Selection of films that contain tellurium by electron affinity

Which of 8 films that contain tellurium has an electron affinity of 2.95 eV, within a tolerance of 0.03 eV? To answer this, the electron affinity is computed for each candidate in turn with PBEsol+D3 in GPAW. Structural relaxation preceded these calculations and was performed with r2SCAN. The band gaps of the candidates are known from previous calculations and are given below.

\begin{tabular}{lrrr}
\hline
candidate & crystal structure & film & band gap (eV) \\
\hline
MgTe(10-10) & wurtzite & 4.0 Å & 2.91 \\
HgZnTe2(11-20) & R3m & 11.1 Å & 0.89 \\
ZnHgTeS(11-20) & P3m1 & 8.6 Å & 1.21 \\
BeCd4Te3Se2(010) & Cm & 8.7 Å & 1.62 \\
Cs2TeCl6(111) & Fm-3m & 18.1 Å & 2.67 \\
ZnHgTeSe(11-20) & R3m & 6.4 Å & 1.21 \\
MgCd2Te2Se(11-20) & P3m1 & 8.9 Å & 1.72 \\
Mg5Te3Se2(100) & C2/m & 13.7 Å & 1.21 \\
\hline
\end{tabular}

Among films that contain tellurium, previous calculations indicate that a larger band gap generally accompanies a smaller electron affinity. The search is directed accordingly.

1. For Cs2TeCl6(111), the first candidate, the electron affinity is found to be 3.42 eV.
2. This result is too high, so a crystal with a larger band gap is taken next: MgTe(10-10), whose band gap is 2.91 eV. It gives 2.96 eV.

The result matches the target of 2.95 eV, so this crystal is the one sought, found after two runs.